The question is at which biaxial strain in the (0001) plane the minimum optical phonon frequency of SiO2 (P3_121) reaches 107.7 cm⁻¹, within 1.0 cm⁻¹. I answer it with r2SCAN calculations in the unnamed code. The available runs cover 0, +1.2, +2.4 and +3.6 %, with nothing in between.

Starting at +1.2 %, I get a value of 122.9 cm⁻¹. Too high so far, and one point does not show which way to move. A second run at 0 % gives 129.4 cm⁻¹. A straight line through the last two results points to about +4.0 %. I run +3.6 %, the closest setting available, and it gives 108.1 cm⁻¹. It falls within the tolerance, which ends the search after three runs.